# A search of crystals that contain molybdenum by density

The goal is to find which of 13 crystals that contain molybdenum has a density of 6.794 g/cm³, within 0.500 g/cm³. The density is calculated with r2SCAN in VASP, one candidate at a time.

The mean atomic mass does not need to be calculated. The table lists it for every candidate.

```
candidate     structure  mean atomic mass (u)
ZrTaMoSi6            P2                 59.63
Li6MoO6             R-3                 17.97
Nb2MoO6        P4_2/mnm                 41.97
TaMo3            P4/mmm                117.20
TaVMo8Si3Ge3         C2                 81.35
SrMoS4           I4_1/a                 51.97
W4MoN5            P-6m2                 90.13
WMoC2              P3m1                 75.95
NiRuWMo            Pmm2                109.89
CoRu4Mo3             C2                 93.88
HfMo2N3           P-6m2                 68.74
Zr3NbWMoN6           Cm                 60.87
Pt2WMo               Pm                167.49
```

The choice of candidate follows earlier results. For crystals that contain molybdenum, the mean atomic mass and the density mostly rise together.

I started with TaVMo8Si3Ge3. The calculation gives 9.233 g/cm³. The value lies above the target. A crystal with a lower mean atomic mass is therefore next. This is ZrTaMoSi6, at 59.63 u. The result is 6.733 g/cm³. The result lies within the tolerance. This crystal is the answer, found after two runs.